The aim is to find the biaxial strain in the (111) plane at which the in-plane stress of Cd4Te3Se (P-43m) reaches 0.45 GPa, within 0.07 GPa. Calculations with PBE in VASP 6.6.1 answer this. Each calculation must use one of the settings -1, -0.5, +0.5 and +1 %. Settings outside this list are not available.

The initial setting is +0.5 %. It gives 0.33 GPa. It is known that more stretching needs more tensile stress. With the current value too low, this fixes the side on which the next setting lies. The run at +1 % gave 0.66 GPa. The target of 0.45 GPa is not reached within the tolerance by any available setting. It lies between the results for +0.5 % and +1 %, which are neighbours in the range. The result for +0.5 % is nearer, at 0.33 GPa. A linear estimate puts the target at about +0.68 %.